Our aim is a mean nearest-neighbour distance of 1.606 Å for SiO2 (P6_3/mmc), within 0.001 Å. The setting to vary is the biaxial strain in the (10-10) plane, and each run is an r2SCAN calculation in VASP. Runs can be done at -1.6, -0.8, 0, +0.8 and +1.6 %, but not at any setting in between or beyond.

Our starting point is 0 %, which gives 1.603 Å. The current result is too low. Given that stretching a crystal usually moves its atoms apart, the setting +0.8 % is the sensible next step, and it yields 1.606 Å. This result is close enough, so no further runs are needed.